Which thickness of a film with (11-20) faces brings Cd2TeSe (P3m1) to the desired minimum direct gap

I looked for the thickness of a film with (11-20) faces at which Cd2TeSe (P3m1) has a minimum direct gap of 1.09 eV, allowing 0.03 eV either way, using PBEsol in the unnamed plane-wave code. Only the settings 6.7, 8.9, 11.1 and 13.3 Å can be run, and no values in between.

The starting point was 11.1 Å, where the result was 1.27 eV.

This value is too high. As one run does not show which way to go, I tried 6.7 Å next, which gave 1.72 eV.

The direction was wrong. A run on the other side, at 13.3 Å, gave 1.11 eV.

With this result the target is met within the tolerance, after three runs.

The runs described above are listed below in the order in which they were made.

| thickness (Å) | minimum direct gap (eV) |
|---|---|
| 11.1 | 1.27 |
| 6.7 | 1.72 |
| 13.3 | 1.11 |